# Finding the pressure that gives Al4P2TeSe (Fmm2) a wanted lattice parameter a

Question: at what pressure is the lattice parameter a of Al4P2TeSe (Fmm2) equal to 6.1678 Å, within 0.0070 Å? Method: PBEsol calculations with VASP 6.6.1. Only the settings 0, 1.5, 3 and 6 GPa are available for runs.

The search begins at 0 GPa, which gives 6.2279 Å. So far the result is too high. We know that pressure usually shortens the lattice parameters, so we move to 3 GPa and get 6.1535 Å. The results at 0 GPa and 3 GPa bracket the target. A run at 1.5 GPa, between the two, gives 6.1886 Å. Neither 1.5 GPa nor 3 GPa lands within the tolerance, although their results lie on either side of 6.1678 Å. Of the two, 3 GPa comes closest, with 6.1535 Å. Linear interpolation suggests the target would be met at about 2.4 GPa.

All runs described so far are collected in the following table in the order of calculation.

```
pressure (GPa)   a (Å)
0               6.2279
3               6.1535
1.5             6.1886
```